Among 10 crystals that contain tin, one with a density of 5.43 g/cm³ (tolerance 0.10 g/cm³) is sought. Candidates are calculated one by one using SevenNet-0 in SevenNet.

The known mean atomic mass of each candidate is listed below.

```json
[
  {"candidate": "Zn3SnO4", "structure": "P3m1", "mean atomic mass (u)": 47.4},
  {"candidate": "Li2CdSnS4", "structure": "Pmn2_1", "mean atomic mass (u)": 46.7},
  {"candidate": "Sr3HfSn2O9", "structure": "P4/mmm", "mean atomic mass (u)": 54.9},
  {"candidate": "Sr4SnPbO8", "structure": "C2/m", "mean atomic mass (u)": 57.5},
  {"candidate": "Sn3N4", "structure": "P6_3/m", "mean atomic mass (u)": 58.9},
  {"candidate": "Si4Sn", "structure": "R3m", "mean atomic mass (u)": 46.2},
  {"candidate": "HfPtSn", "structure": "half-Heusler", "mean atomic mass (u)": 164.1},
  {"candidate": "Ca6GeSnO2", "structure": "Fm-3m", "mean atomic mass (u)": 46.4},
  {"candidate": "Ge3Sn5", "structure": "P-43m", "mean atomic mass (u)": 101.4},
  {"candidate": "MgSnO3", "structure": "R32", "mean atomic mass (u)": 38.2}
]
```

For crystals that contain tin, earlier results link a higher mean atomic mass to a mostly higher density. The next candidate is chosen on that basis.

1. Run 1: HfPtSn, 11.69 g/cm³.
2. The result is too high. Sn3N4, with a lower mean atomic mass (58.9 u), follows and gives 5.62 g/cm³.
3. Fitting a straight line to the last two results gives a mean atomic mass near 55.6 u. Sr3HfSn2O9, with 54.9 u, is closest among those left and returns 6.50 g/cm³.
4. Contrary to the guiding rule, Sr3HfSn2O9 is further from the target. Other factors besides mean atomic mass are involved, and the search goes on. Since the result is above target, MgSnO3 is chosen for its lower mean atomic mass of 38.2 u. It gives 5.41 g/cm³.

This crystal meets the target, and no further candidates need to be checked.